The aim of this search is to find the pressure at which the lattice parameter a of Si3Ge7 (R3m) reaches 3.95 Å, within 0.01 Å. The question is answered with MACE-MPA-0 calculations in MACE 0.3.16. The calculations are possible at the settings 0, 0.5, 1 and 2 GPa and at no others.

The first calculation, at 0 GPa, gives 3.99 Å. So far the value is too high. Since pressure usually shortens the lattice parameters, the next setting should lie on the side that corrects this, and 0.5 GPa was chosen. It gave 3.98 Å. The last two runs define a straight line that crosses the target at about 2.00 GPa. Of the available settings, 2 GPa is closest, and it yields 3.95 Å. This result lies close enough to the target, so no further runs are needed.